The question is this. At which biaxial strain in the (100) plane does the volume per atom of AgMo (Cmmm) reach 15.686 Å³, within 0.005 Å³? Calculations with PBEsol in VASP 6.6.1 will answer it. Runs are possible at -2.4, -1.6, -0.8 and 0 %, and at no other setting.

The first setting is 0 %. It gives 15.749 Å³.

So far the result is too high. It is known that stretching a crystal usually gives it more volume. The search therefore moves to -0.8 %. The value there is 15.716 Å³.

A linear estimate from the last two results points to about -1.53 %. We take the closest setting, -1.6 %, and obtain 15.686 Å³.

The result is close enough to 15.686 Å³. The search is complete after three runs.

The runs described so far are gathered in the table below, in their original order.

| strain (%) | volume per atom (Å³) |
|---|---|
| 0 | 15.749 |
| -0.8 | 15.716 |
| -1.6 | 15.686 |